Question: which of 11 crystals of space group R-3m has an effective electron mass of 0.26 mₑ, within 0.01 mₑ? The effective electron mass is calculated for one candidate at a time, with PBEsol in SIESTA.

The table below gives the band gap of the candidates as found in earlier calculations.

| candidate | band gap (eV) |
|---|---|
| Hf5GeN8 | 0.568 |
| Ba2PCl | 1.295 |
| RbLuTe2 | 1.164 |
| BaSrF4 | 6.699 |
| Al4C3 | 1.194 |
| Y6ScInN8 | 0.297 |
| Sc3InN4 | 0.581 |
| Ba2PBr | 1.381 |
| Ba2PI | 1.448 |
| KLiI2O8 | 2.172 |
| GaInN2 | 0.369 |

Guide for the choice: in earlier results for crystals of space group R-3m, band gap and effective electron mass mostly rise together.

Run 1 is BaSrF4. Result: 0.49 mₑ. Since the value is too high, a crystal with a smaller band gap is chosen next. This is KLiI2O8, with 2.172 eV, and it gives 0.55 mₑ. KLiI2O8 does not fit the trend and moves the value away from the target. The band gap cannot be the whole story. To bring the value down, Y6ScInN8 is chosen (band gap 0.297 eV, smaller). Result: 0.26 mₑ. This is the crystal that was looked for, so the search stops here.